One candidate at a time, the minimum direct gap of 10 crystals of three elements is calculated with TASK in VASP until one comes to 1.805 eV, within 0.100 eV. Before these calculations, all structures were relaxed with HSE06.

Each candidate's mean atomic mass is available in advance, as listed here.

```
candidate  structure  mean atomic mass (u)
HgPb4Te5        C2/m                 166.7
Ca6SeS5        P-62m                  40.0
Mg6SeS5        P-62m                  32.1
Si2N2O        Cmc2_1                  20.0
BaSr3O4        Pm-3m                  58.0
NbAlO4      P2_12_12                  30.6
CdPb4Te5        C2/m                 157.9
AlCuTe2        I-42d                  86.4
MgGeS3           R-3                  38.6
Sr3CdO4        Pm-3m                  54.9
```

Trend from earlier results, limited to crystals of three elements: higher mean atomic mass, mostly smaller minimum direct gap. Candidates are picked accordingly. Starting with Ca6SeS5 gives a minimum direct gap of 4.144 eV. Too high. The next choice is AlCuTe2, whose mean atomic mass is higher at 86.4 u. It yields 2.393 eV. Since the value is above the target, a candidate with a higher mean atomic mass follows: CdPb4Te5, at 157.9 u. Result: 1.742 eV. This is the crystal sought, and the search ends.